## Search over share of Ge replaced by Sn for a target lattice parameter b in GeSb2Te3S (Cm)

Which share of Ge replaced by Sn gives GeSb2Te3S (Cm) a lattice parameter b of 4.2974 Å, within 0.0030 Å? Runs with rVV10 in the unnamed plane-wave code are used to find it. Runs are available only at 0, 33.3, 66.7 and 100 %.

At 0 %, the first run gives 4.2475 Å. The starting setting was the most extreme one available. Its value fell short of the target. Settings on the far side do not exist, so the search moved the other way. With 33.3 %, the value is 4.2727 Å.

A straight line through the last two results meets the target near 66 %. The run at 66.7 % gives 4.2955 Å. With 4.2955 Å at 66.7 %, the search ends. It needed three runs.